The question in this part is which of 9 crystals of space group Cm has an isotopically pure lattice thermal conductivity at 300 K of 26.8 W/(m K), within 1.0 W/(m K), where the isotopically pure lattice thermal conductivity at 300 K is calculated for one candidate at a time with PBEsol in VASP. For each of the candidates, the Debye temperature had already been calculated previously, and the values are listed below.

```
candidate,elastic Debye temperature (K)
Al2InBiP2,292.66
ZnGaAgSe3,228.64
Al2GaSb2As,295.66
Al2GaSb2P,317.55
Al2GaAsP2,437.11
AlGa2AsP2,412.98
Al2InAsP2,378.37
AlIn2BiAs2,217.92
AlIn2SbAs2,249.82
```

Earlier results for crystals of space group Cm show that those with a higher Debye temperature mostly also have a higher isotopically pure lattice thermal conductivity at 300 K, and this trend was used to guide the choice of candidates.

Starting with Al2GaSb2P, the isotopically pure lattice thermal conductivity at 300 K comes out as 21.5 W/(m K). The result is too low, which points to a higher Debye temperature. The next candidate is therefore Al2InAsP2, with a Debye temperature of 378.37 K, and it gives 21.7 W/(m K). This is too low, so the next candidate should have a higher Debye temperature: Al2GaAsP2, with a Debye temperature of 437.11 K, which gives 32.2 W/(m K). According to a straight line through the last two results, a Debye temperature of about 406.90 K should meet the target. The closest of the remaining crystals is AlGa2AsP2, with 412.98 K, which gives 30.2 W/(m K). Because none of the untried candidates has a Debye temperature between 378.37 K and 412.98 K, which is where the results and the search rule place the wanted crystal, we stopped after four runs. The closest value belonged to AlGa2AsP2, namely 30.2 W/(m K).